**A target minimum direct gap sought across crystals that contain selenium**

Calculations with PBEsol+D3 in GPAW are used to find, among 15 crystals that contain selenium, one whose minimum direct gap equals 1.5 eV within 0.1 eV. One candidate is calculated at a time.

The formation energy of each candidate is known from earlier calculations and is listed below.

| candidate | formation energy (eV/atom) |
|---|---|
| Al4Se3S (P3m1) | -0.72 |
| SnSe2 (CdI2 type) | -0.37 |
| GaInSe2 (R3m) | -0.51 |
| LiSe2ClO2 (Imm2) | 0.18 |
| ZnAlGaSe4 (I-4) | -0.72 |
| Cd3Te2Se (I-4m2) | -0.39 |
| In2SeS (R3m) | -0.55 |
| Al2SeS (P-3m1) | -0.78 |
| Ga3InSe4 (P3m1) | -0.54 |
| SiSe2 (CdI2 type) | -0.38 |
| GaInSe2 (P-3m1) | -0.51 |
| KAuSeO6 (P312) | -0.64 |
| Ga4Se3S (P3m1) | -0.60 |
| MgAlGaSe4 (I-4) | -0.87 |
| Ga2TeSe (R3m) | -0.42 |

The choice of candidate is guided by earlier results for crystals that contain selenium: where the formation energy is higher, the minimum direct gap is mostly smaller.

The first candidate is Cd3Te2Se, with a minimum direct gap of 0.6 eV. This result is too low. A crystal with a lower formation energy is therefore next. This is Al4Se3S, with a formation energy of -0.72 eV/atom. It gives 2.1 eV. The straight line through the two most recent results reaches the target at a formation energy of about -0.59 eV/atom. Ga4Se3S, whose formation energy of -0.60 eV/atom is nearest, yields 0.9 eV. On a straight line through the last two points, the target corresponds to a formation energy of approximately -0.66 eV/atom. The nearest remaining crystal, KAuSeO6 (-0.64 eV/atom), gives 1.5 eV. With this result the target of 1.5 eV is met within the tolerance, and this crystal is therefore the answer.